## Searching films with (11-20) faces for a target maximum atomic spin moment

We search 12 films with (11-20) faces for one with a maximum atomic spin moment of 1.82 μB to within 0.06 μB, running PBE calculations in GPAW 26.7.0 one candidate at a time. The crystal structures were relaxed beforehand with PBEsol.

Earlier calculations give the density of states near the Fermi level of each candidate, listed below.

```
candidate        crystal structure                    film  DOS within 0.2 eV of the Fermi level (states/eV per atom)
FeCo(11-20)                   R-3m                   8.7 Å                                                       1.21
CoCu(11-20)                      –  7 Å, Co at the surface                                                       1.02
Fe2AsI(11-20)                P-6m2                   7.5 Å                                                       0.97
VC(11-20)                  WC type                   9.8 Å                                                       0.70
Co3Ag2Pd(11-20)                  –  8 Å, Pd at the surface                                                       1.08
CoPd(11-20)                      –  8 Å, Pd at the surface                                                       1.14
FePd(11-20)                   R-3m                   6.7 Å                                                       0.98
Co3CuPd2(11-20)                  –  8 Å, Cu at the surface                                                       1.03
Al2CoCu3(11-20)               R-3m                   5.8 Å                                                       0.67
Co2Cu3Ru(11-20)                  –  7 Å, Ru at the surface                                                       1.00
CoRh(11-20)                   R-3m                   5.2 Å                                                       1.37
Fe2TeSe(11-20)               P-6m2                   5.8 Å                                                       0.96
```

In earlier results for films with (11-20) faces, density of states near the Fermi level and maximum atomic spin moment mostly rise together: a higher density of states near the Fermi level tends to mean a larger maximum atomic spin moment.

Our first calculation is for CoPd(11-20), and it gives a maximum atomic spin moment of 2.00 μB. That is too high, so the next candidate should have a lower density of states near the Fermi level: Co3Ag2Pd(11-20), with 1.08 states/eV per atom. It gives 1.93 μB. With the result above the target, the next choice is Co3CuPd2(11-20), which has a lower density of states near the Fermi level of 1.03 states/eV per atom. Its result is 1.90 μB. Drawing a straight line through the two latest results suggests a density of states near the Fermi level of about 0.90 states/eV per atom. The closest remaining candidate is Fe2TeSe(11-20) (0.96 states/eV per atom), which gives 1.67 μB. That is too low, so the next candidate should have a higher density of states near the Fermi level: Co2Cu3Ru(11-20), with 1.00 states/eV per atom. It gives 1.71 μB. Too low. We move to CoCu(11-20), whose density of states near the Fermi level is higher at 1.02 states/eV per atom, and get 1.80 μB. This is close enough, so the search ends with this crystal after six runs.